A crystal with a target density among crystals of space group Cmmm that contain gallium

Here 8 crystals of space group Cmmm that contain gallium are screened for a density of 14.5 g/cm³, within 0.3 g/cm³. The density of each candidate is computed separately with PET-OMat-S in UPET.

For all candidates, the mean atomic mass is known in advance. It is listed in the following table.

```
candidate,mean atomic mass (u)
Ta3Ga,153.1
Al2GaNi2Pt,72.7
GaIn7,109.2
Zr2GaInN4,52.9
AlGa4InN6,42.1
Ga3Ni5,62.8
Ta3ZnGa,135.6
Y2AlGaNi8,62.0
```

Earlier results for crystals of space group Cmmm that contain gallium point to a relation between mean atomic mass and density. A higher mean atomic mass mostly comes with a higher density. The search is guided by this relation.

The first calculation is for GaIn7. It yields a density of 6.9 g/cm³.

Being below the target, this calls for a candidate with a higher mean atomic mass. Ta3Ga, at 153.1 u, gives 14.4 g/cm³.

With this result, the target of 14.5 g/cm³ is met within the tolerance. The crystal sought has thus been found.